### Thickness of a film with (10-10) faces as a route to a target mean nearest-neighbour distance in NiSe (NiAs type)

For NiSe (NiAs type), we seek the thickness of a film with (10-10) faces at which the mean nearest-neighbour distance comes to 2.4415 Å within 0.0020 Å, using PET-OMat-S calculations in UPET 0.3.1. Calculations are available only at 6.3, 9.5, 12.6 and 15.8 Å, so the answer must be chosen from these settings.

At 12.6 Å, the starting point, the result is 2.4652 Å. The value is too high so far, and the direction of change is not yet known, so 15.8 Å is tried next. The result is 2.4714 Å.

After the step in the wrong direction, the search reverses and continues at 6.3 Å with a result of 2.4402 Å. This meets the target of 2.4415 Å within the tolerance, and no further runs are needed.